**A crystal with the wanted formation energy, picked from crystals of three elements**

We want a crystal with a formation energy of -1.24 eV/atom, within 0.04 eV/atom, from a list of 10 crystals of three elements. Method: PBEsol, program: unnamed code, one candidate per run.

Below is the mean nearest-neighbour distance per candidate, as found in earlier calculations.

| candidate | mean nearest-neighbour distance (Å) |
|---|---|
| NbAl2Ni (I-4m2) | 2.67 |
| TiNbN (P3m1) | 2.10 |
| Fe3Ni5Pt8 (Amm2) | 2.61 |
| ThLuAl6 (P-6m2) | 2.83 |
| AlGa4Bi5 (Imm2) | 2.74 |
| Ta6As5P (P-62m) | 2.57 |
| ThCu2Si2 (I4/mmm) | 2.53 |
| BiTeF (P6_3mc) | 2.68 |
| Ti2TaW (F-43m) | 2.77 |
| NbAl5Pt2 (I4/mmm) | 2.59 |

For crystals of three elements, past results show mean nearest-neighbour distance and formation energy mostly rising together: a larger mean nearest-neighbour distance, a higher formation energy. That steers the search. First candidate: AlGa4Bi5, with a formation energy of 0.07 eV/atom. The last result is above the target, so the search moves to a smaller mean nearest-neighbour distance. TiNbN, with 2.10 Å, gives -1.23 eV/atom. That settles it: this is the crystal we were looking for.